**Solving for the biaxial strain in the (10-10) plane at which Ba2TaBiO6 (R-3) reaches a target maximum zone-centre phonon frequency without LO shift**

At which biaxial strain in the (10-10) plane does the maximum zone-centre phonon frequency without LO shift of Ba2TaBiO6 (R-3) come to 761 cm⁻¹, within 1 cm⁻¹? We answer this with PBEsol calculations in the unnamed code. Only the following settings can be computed: -2, -1, 0, +1 and +2 %.

The first run is at −1 %. It gives 765 cm⁻¹.

This is too high. One run does not show which way to go. A second run at +1 % gives 755 cm⁻¹.

From the last two runs, a straight line gives about −0.2 %. We take 0 %, the nearest setting. It returns 761 cm⁻¹.

The target of 761 cm⁻¹ is met within the tolerance. The search stops here.